In this exercise we ask at which biaxial strain in the (001) plane the mean nearest-neighbour distance of Cd2FeAgTe4 (Cm) reaches 2.716 Å, within 0.001 Å. We answer the question with PBE calculations in VASP. Keep in mind that runs are available only at 0, +1, +2 and +3 %, so the answer has to be one of these values.

A first run at 0 % gives a value of 2.702 Å.

Since the value is too low and stretching a crystal usually moves its atoms apart, there is no need to test settings on the other side. The next run, at +2 %, produces 2.716 Å. That meets the target of 2.716 Å: at +2 % the value is 2.716 Å, and the search ends after two runs.